The pressure required for the mean nearest-neighbour distance of In3Cu2 (C2/m) to reach 2.7126 Å, within a tolerance of 0.0030 Å, is located by a series of PBEsol runs in the unnamed code. Only the settings 0, 2.5, 5 and 7.5 GPa were accessible to the calculations.

The first run, at 2.5 GPa, gives 2.6909 Å.

The current value was too low. Given that pressure usually brings the atoms closer together, a run at 0 GPa was carried out, and 2.7110 Å was found.

This result is within the tolerance, so the search was concluded.